Searching crystals of three elements for a given formation energy

Here the question is which of 12 crystals of three elements has a formation energy of −1.805 eV/atom, within 0.100 eV/atom. To answer it, I calculate the formation energy with MACE-MPA-0+D3(BJ) in MACE, one crystal at a time.

I start from the volume per atom of each candidate, known from earlier calculations:

| candidate | volume per atom (Å³) |
|---|---|
| CuSiO3 (Ibam) | 11.5 |
| HgZnTe2 (P3m1) | 31.8 |
| ScAlO3 (R-3) | 10.1 |
| GeTeO4 (Cmmm) | 12.0 |
| CaSnO3 (cubic perovskite) | 13.2 |
| BiSb5Te6 (P3m1) | 31.7 |
| TaNbO5 (Pmn2_1) | 14.3 |
| MgZnCl4 (C2/m) | 21.5 |
| SnSiO4 (I4_1md) | 10.1 |
| AlHO2 (Cmc2_1) | 8.0 |
| YInO3 (R32) | 14.0 |
| Na2SeO3 (P321) | 14.1 |

Among crystals of three elements, a larger volume per atom mostly goes with a higher formation energy, as earlier results show. This tells me which candidate to try.

I start with ScAlO3, whose formation energy comes out as −3.461 eV/atom. To bring the value up, I go to a crystal with a larger volume per atom: MgZnCl4 (21.5 Å³). It gives −1.687 eV/atom. To bring the value down, I go to a crystal with a smaller volume per atom: TaNbO5 (14.3 Å³). It gives −2.855 eV/atom. If the results so far and the search rule are right, the wanted crystal has a volume per atom between 14.3 Å³ and 21.5 Å³. I find no untried candidate in that range, so I end the search here. The closest I got was MgZnCl4, at −1.687 eV/atom, against a target of −1.805 eV/atom.